# A crystal with a target minimum optical phonon frequency among crystals of space group R3

A minimum optical phonon frequency of 65 cm⁻¹, within 2 cm⁻¹, is the target. The 9 candidates are crystals of space group R3, and each is calculated individually with PET-OMat-S in UPET.

The candidates are listed below together with their bulk modulus. Each value is taken from earlier calculations.

```
candidate	bulk modulus (GPa)
Ti3Nb3SnSb	129.8
Hf3Nb3SnSb	126.6
Al2RuBiO6	164.2
Zr3Nb3SnSb	111.9
TiAlBi2O6	109.4
Co3PdSi4	199.2
MnZnSn2O6	134.6
Cd2GePbO6	126.7
Pd4SiGe3	120.0
```

Earlier results for crystals of space group R3 show that those with a higher bulk modulus mostly have a higher minimum optical phonon frequency. This guides the choice of candidates.

1. The first candidate, MnZnSn2O6, gives 105 cm⁻¹.
2. Since the result lies above the target, a crystal with a lower bulk modulus is taken next: TiAlBi2O6, at 109.4 GPa, which gives 66 cm⁻¹.

This crystal is therefore the one that was sought.